## In search of the right strain along [001] under uniaxial stress: the mean nearest-neighbour distance of WMoSi4 (C2/m)

At which strain along [001] under uniaxial stress does the mean nearest-neighbour distance of WMoSi4 (C2/m) come to 2.5807 Å, within 0.0001 Å? I tried to answer this with PET-MAD-S 1.6 calculations in UPET. The settings available to me were limited to -3, -1.5, 0, +1.5 and +3 %.

My first run, at +3 %, gives 2.5736 Å. Because I had started at an extreme setting and fallen short, there was only one direction left to go. I moved to 0 % and obtained 2.5804 Å. The last step helped but was not enough. Going on to -1.5 %, I obtained 2.5807 Å. At -1.5 %, the result of 2.5807 Å is close enough to 2.5807 Å. It took three runs.